The task is to find the pressure that gives W2MoSi6 (C222) a volume per atom of 12.540 Å³. The result may differ from the target by 0.040 Å³. Each run uses PBEsol in VASP. Runs can be carried out at 0, 4, 8, 12 and 16 GPa and at no other settings.

At 0 GPa, the first run gives 13.297 Å³. The current value is too high. From physics, pressure lowers the volume per atom. The search therefore moves to 8 GPa. This run gives 12.874 Å³. By a linear estimate, the target lies at about 14.3 GPa. We take the nearest available setting, 16 GPa. The result is 12.512 Å³. That meets the target of 12.540 Å³. No further runs are needed.